C (diamond): volume per atom against biaxial strain in the (111) plane

We look for the biaxial strain in the (111) plane at which C (diamond) has a volume per atom of 5.27 Å³. A deviation of up to 0.03 Å³ is accepted. Each run is an LDA calculation with GPAW. Runs can be done at -2.4, -1.2, 0, +1.2 and +2.4 % and nowhere else. Any answer has to come from one of these settings.

The search begins at 0 %, with a result of 5.51 Å³. So far the result is too high. From physics, stretching a crystal usually gives it more volume. The next setting is chosen on the side this points to. -1.2 % gives 5.39 Å³. From a linear estimate, the target lies at about -2.4 %. We pick -2.4 %, the nearest available setting, and get 5.26 Å³. That is within the tolerance of the target. The search ends here.

Here is the full list of runs. The order is the order in which they were made.

| strain (%) | volume per atom (Å³) |
|---|---|
| 0 | 5.51 |
| -1.2 | 5.39 |
| -2.4 | 5.26 |